To settle which share of Al replaced by Zn yields a lattice parameter b of 3.804 Å for TiNbAl6 (C2/m), within 0.002 Å, a series of PBEsol calculations was run in VASP 6.6.1. Runs are available at 0, 5.56, 8.33 and 16.67 % and at no other settings.

Starting at 0 %, the calculation returns 3.815 Å. The search began at the edge of the range, where the result turned out too high. That narrowed the options to settings on one side only, and the following run, with 8.33 %, gives 3.797 Å. A straight line through the last two runs reaches the target at about 5.1 %. The nearest available setting is 5.56 %, which gives 3.803 Å. That falls inside the tolerance, which brings the search to a close.